The biaxial strain in the (0001) plane at which the mean nearest-neighbour distance of Si3Ge (P3m1) attains 2.348 Å, within 0.002 Å, was located by means of r2SCAN calculations in VASP 6.6.1. Runs are available at -1.6, -0.8, 0, +0.8 and +1.6 % and at no other settings.

The first calculation, at 0 %, gave 2.369 Å.

The value obtained so far was too high. Since stretching a crystal usually moves its atoms apart, the next run used -1.6 %, which gave 2.347 Å.

With this value inside the tolerance, the search was concluded.